We want to find the pressure at which Ag (hcp) has a product of resistivity and mean free path of 8.053 ×10⁻¹⁶ Ω m², to within 0.010 ×10⁻¹⁶ Ω m². The calculations use PBEsol in the unnamed code. Only the settings 0, 1.5, 3 and 4.5 GPa can actually be computed here.

Starting at 0 GPa, we obtain 8.190 ×10⁻¹⁶ Ω m². We started at the edge of the range and landed too high. From here the search can only go one way, so we try 1.5 GPa. This gives 8.131 ×10⁻¹⁶ Ω m². The last two runs, joined by a straight line, point to roughly 3.5 GPa. We take 3 GPa, the nearest option, which gives 8.047 ×10⁻¹⁶ Ω m². This lands close enough to 8.053 ×10⁻¹⁶ Ω m², and we stop.